Here the task was to find, among 13 films that contain arsenic, a crystal with an ionisation energy of 4.821 eV (tolerance 0.090 eV). We worked through them one by one with PBEsol calculations in VASP. From earlier calculations we already had the mean nearest-neighbour distance of each candidate, listed below.

```
candidate         crystal structure                    film  mean nearest-neighbour distance (Å)
SrZn2SbAs(11-20)               P3m1                   4.3 Å                               2.6228
Al3AsP2(11-20)                 P3m1                   9.8 Å                               2.3598
Al5AsP2N2(11-20)                R3m                   5.4 Å                               2.1036
MgGeAs2(110)                  I-42d                   4.2 Å                               2.3949
Ga2InAs3(010)                Cmc2_1                  10.6 Å                               2.4560
Ga3As2P(100)                  I-4m2                   4.0 Å                               2.3448
EuZn2AsP(11-20)                P3m1                   4.1 Å                               2.4887
Ga2SbAs(110)                      –  8 Å, Sb at the surface                               2.4688
Al5As2P3(11-20)                 R3m                   7.9 Å                               2.3667
Cd2As2O7(110)                  C2/m                  16.4 Å                               1.8023
NaSrAs(10-10)                 P-62m                  20.2 Å                               3.0137
Ga5Sb4As(010)                    Cm                   8.5 Å                               2.5611
AlIn2SbAs2(010)                Imm2                   4.3 Å                               2.5623
```

Earlier results for films that contain arsenic showed that those with a larger mean nearest-neighbour distance mostly had a lower ionisation energy. We used that to guide the choice.

First up was Al5As2P3(11-20). Its ionisation energy was 5.590 eV.

That was too high, so the next crystal had a larger mean nearest-neighbour distance. It was AlIn2SbAs2(010), with 2.5623 Å, and it gave 4.768 eV.

So this was the crystal we had been looking for.